The question is which biaxial strain in the (001) plane brings the in-plane stress of ZrNb2Pb3O9 (P4/mmm) to -3.27 GPa, within 0.70 GPa. Runs with PET-OMat-S in UPET are used to find it. The search is restricted to -2, -1, +1 and +2 %, since runs are possible at these settings alone.

At -2 %, the result is -7.36 GPa. The value obtained so far was too low. It is known that more stretching needs more tensile stress. The next run therefore used -1 %, on the side this points to. It gave -3.48 GPa. The target was -3.27 GPa, and this result lies within the tolerance. The search therefore ends.